Which share of Si replaced by Sn gives the target mean nearest-neighbour distance in Si (diamond)

Aim: find the share of Si replaced by Sn at which Si (diamond) has a mean nearest-neighbour distance of 2.482 Å, within 0.020 Å. Method: PBEsol, run in SIESTA 5.4.2. No setting other than 0, 37.5, 62.5, 87.5 and 100 % can be run.

Starting at 0 %, the value comes out at 2.361 Å. Since the first run sat at the edge of the available settings and its value was too low, the remaining settings all lie on one side. Of these, 37.5 % is tried next and gives 2.480 Å. This lies close enough to the target of 2.482 Å, and the search stops after two runs.